I search 9 crystals of space group C2/m for a shear modulus of 47.9 GPa, within 3.0 GPa, calculating each candidate in turn with PET-OMat-S in UPET. From earlier calculations I already have the mean nearest-neighbour distance for every candidate:

```
candidate  mean nearest-neighbour distance (Å)
ScIn7N8                                   2.33
ZrTaNb4N6                                 2.21
SnPb4Se4S                                 3.03
LaY3Al8                                   2.94
Ta2NbWO8                                  2.04
Ti5VN6                                    2.09
TiNb4N5                                   2.16
TaMo3N2                                   2.12
Mg3MnO4                                   2.13
```

For crystals of space group C2/m, earlier results link a larger mean nearest-neighbour distance to a lower value of shear modulus in most cases. I pick candidates with this in mind.

For Mg3MnO4, the first candidate, the shear modulus comes out as 96.8 GPa. Too high, so I move to a larger mean nearest-neighbour distance and pick ScIn7N8 (2.33 Å). The result is 90.5 GPa. The result is above the target. Next is LaY3Al8, with a larger mean nearest-neighbour distance of 2.94 Å, which gives 55.4 GPa. Above the target. A crystal with a larger mean nearest-neighbour distance comes next, SnPb4Se4S with 3.03 Å, giving 23.2 GPa. After four runs, I stopped the search at this point. The results so far and the rule guiding the search place the wanted crystal at a mean nearest-neighbour distance between 2.94 Å and 3.03 Å, yet none of the candidates I have not tried falls in that interval. The closest result was that of LaY3Al8, at 55.4 GPa.